For ZnCdTeSe (R3m) we search for the biaxial strain in the (10-10) plane that gives a volume per atom of 29.29 Å³ within 0.06 Å³. Each run is a PET-OMat-S calculation in UPET. Only -3.6, -2.4, -1.2 and 0 % are available as settings for a run.

At 0 % the result is 29.70 Å³.

The current result is too high. It helps to recall that stretching a crystal usually gives it more volume. Following that, we moved to -1.2 %, with a result of 29.29 Å³. That meets the target of 29.29 Å³ within the tolerance, so no further runs are needed.